The question is which of 12 crystals that contain hafnium has a formation energy of −1.6666 eV/atom, within 0.0900 eV/atom. I calculated the formation energy for one candidate at a time, with SOGGA in VASP.

Each candidate's volume per atom is known from earlier calculations, as follows:

| candidate | volume per atom (Å³) |
|---|---|
| Hf3SiO8 (Immm) | 11.1 |
| Hf3Si2 (P4/mbm) | 17.4 |
| ZrHfSiGeO8 (I-4m2) | 11.2 |
| HfSi3O8 (Immm) | 9.0 |
| Hf5TiSi4 (P4/m) | 17.1 |
| Hf3Ti3Si4 (Amm2) | 16.1 |
| ScHfSb (P4/nmm) | 22.0 |
| HfSi (Cmcm) | 16.5 |
| HfSiO4 (I4_1md) | 10.1 |
| Ca3ZrHf2N6 (C2/m) | 12.8 |
| ZrHf2CN2 (Imm2) | 11.7 |
| HfTa3C4 (Pmmm) | 11.2 |

Earlier results tell us something about crystals that contain hafnium. When the volume per atom is larger, the formation energy is mostly higher too. I relied on that.

The first candidate is HfSiO4. Its formation energy comes out as −3.0235 eV/atom.

The value is too low. Next came Hf3Ti3Si4, with a larger volume per atom of 16.1 Å³. That gives −0.8776 eV/atom.

Joining the last two results with a straight line, the target falls at a volume per atom of about 13.9 Å³. Of the remaining crystals, Ca3ZrHf2N6 is closest, at 12.8 Å³. It gives −1.7058 eV/atom.

This is the one. The search among the crystals stops here.